We wish to determine the share of Ta replaced by Nb that brings the density of Ta2O5 (Pbam) to 5.82 g/cm³, to within 0.10 g/cm³. The calculations are made in Quantum ESPRESSO with PBE. It should be kept in mind that runs are possible at 0, 25, 50, 75 and 100 % and at no other settings.

To begin with, we try 50 %, and the result is 4.73 g/cm³.

We are below the target, and from one result we cannot yet tell the direction. We therefore calculate at 100 % as well, with the result 3.56 g/cm³.

If we draw a straight line through the last two runs, it meets the target at roughly 3 %. We therefore take the nearest available setting, 0 %, and obtain 5.88 g/cm³.

This lies within the tolerance, and we stop the search at this point.